**Locating the biaxial strain in the (0001) plane at which MgGeN2 (R-3m) reaches the wanted electronic permittivity**

We look for the biaxial strain in the (0001) plane that gives MgGeN2 (R-3m) an electronic permittivity of 6.281, to within 0.030, using PBE in VASP. The structures come from an earlier relaxation with PBEsol, a different method from the one used here. We can run the calculations only at -2, -1, 0, +1 and +2 %.

At -2 % the calculation returns 5.882. The first run sits at an end of the available settings and comes out too low. That leaves settings on one side only. Next is -1 %, which gives 5.995. We fit a straight line to the last two runs, which hits the target near +1.5 %. The run at +2 %, closest to that, gives 6.426. A straight line through the last two runs reaches the target at about +1.0 %. The nearest available setting is +1 %, and it gives 6.265. This is within the tolerance, so the search stops here.

Here are the runs from this entry, in the order they ran.

```
strain (%)  electronic relative permittivity
-2                                     5.882
-1                                     5.995
2                                      6.426
1                                      6.265
```